## Setting strain along [0001] under uniaxial stress to reach a given volume per atom in ScAl2InN4 (P3m1)

Search over strain along [0001] under uniaxial stress for ScAl2InN4 (P3m1). Goal: volume per atom = 12.48 Å³ within 0.01 Å³. Runs: PBEsol, Quantum ESPRESSO 7.5. Runs are available only at -3, -2, -1 and 0 %.

Start at 0 %. Result: 12.58 Å³.

Because stretching a crystal usually gives it more volume, a value that is too high calls for a step toward -2 %. Run at -2 %: 12.48 Å³. This is within the tolerance around the target of 12.48 Å³, so the search ends here after two runs.